Searching crystals that contain hafnium for a target shear modulus

I looked for a crystal among 15 crystals that contain hafnium with a shear modulus of 48 GPa, give or take 6 GPa. Each candidate was calculated in turn with PET-MAD-S 1.6 in UPET 0.3.1. For each candidate, the volume per atom from earlier calculations is as follows.

| candidate | volume per atom (Å³) |
|---|---|
| HfNb3Si4 (Pm) | 15.627 |
| Ca3Hf3Si2C2 (P-4m2) | 19.257 |
| LiHfGe (I4/mmm) | 17.246 |
| ZrHfTiRuN4 (P2/m) | 10.683 |
| HfTiV2Zn12 (I4/mmm) | 14.341 |
| Zr2HfTiSi8 (Cm) | 15.973 |
| HfTiW2O8 (Cmmm) | 11.331 |
| HfPdGe2 (P4/mmm) | 16.392 |
| Hf4TaN5 (I4/mmm) | 11.438 |
| HfTiPt2S8 (C2/m) | 20.685 |
| Zr2Hf3N5 (R-3m) | 11.847 |
| Hf5TiC6 (C2/m) | 12.145 |
| Hf4CdPd (C2/m) | 20.369 |
| HfNbSi (P3m1) | 18.985 |
| HfW3N4 (C2/m) | 10.483 |

Earlier results for crystals that contain hafnium show that those with a larger volume per atom mostly have a lower shear modulus. I used this to guide the choice. For LiHfGe, the first one I calculated, the shear modulus is 60 GPa. That is too high, so next is a crystal with a larger volume per atom: HfNbSi, with 18.985 Å³. It gives 46 GPa. The result for HfNbSi is 46 GPa, close enough to 48 GPa. Done after two runs.